## Finding the wanted minimum direct gap among crystals of four elements

The task is to find, among 13 crystals of four elements, a crystal with a minimum direct gap of 2.9 eV, to within 0.1 eV. Each candidate is calculated separately with r2SCAN in VASP. Known values of the formation energy from earlier calculations are given for all candidates in the table below.

| candidate | formation energy (eV/atom) |
|---|---|
| HfTiPt2S8 (C2/m) | -0.97 |
| CuSeCN (P6_3mc) | 0.21 |
| LuYTa2O8 (C2) | -3.57 |
| Mg2TiSnO6 (Pmm2) | -2.48 |
| Zr2HfPb3O9 (Cmmm) | -2.75 |
| YNbCd2O6 (Cc) | -2.45 |
| CdHgSeS (P3m1) | -0.47 |
| Zn5PbSe3S3 (Cm) | -0.77 |
| MgPb2TeSe2 (Immm) | -0.79 |
| Sr2LiAuO4 (P4/mmm) | -2.12 |
| AlGa3Sb2As2 (Pmm2) | -0.33 |
| AlGa2InP4 (P-42m) | -0.52 |
| Cd4HgTe3Se2 (Imm2) | -0.54 |

For crystals of four elements, earlier results link a higher formation energy to a smaller minimum direct gap in most cases. The choice of candidates follows this rule.

The search begins with LuYTa2O8, which gives 4.7 eV. We need a lower value and therefore a higher formation energy. The next candidate, Sr2LiAuO4 (-2.12 eV/atom), yields 1.7 eV. Drawing a straight line through the last two results gives a formation energy of about -2.70 eV/atom for the target. Next, then, is Zr2HfPb3O9 (-2.75 eV/atom), with 2.9 eV. With this result the target of 2.9 eV is met, and the search among the crystals is complete.